# Adjusting pressure to reach a chosen shear modulus in TaP (I4_1md)

This search looks for the pressure at which TaP (I4_1md) reaches a shear modulus of 118 GPa, within 1 GPa. I ran the calculations with PET-OMAD-S in UPET 0.3.1. I can only run calculations at the following settings: 0, 2, 4 and 8 GPa.

I began with a run at 0 GPa, which gave 109 GPa. I started at the end of the available range and got a value that was too low. That leaves only the settings on one side, and I continued with 2 GPa, which gave 111 GPa. From a straight line through the last two runs I expected the target near 9.0 GPa. The run at 8 GPa, the nearest setting, gave 118 GPa. The result lies within the tolerance of the target, so no further runs are needed.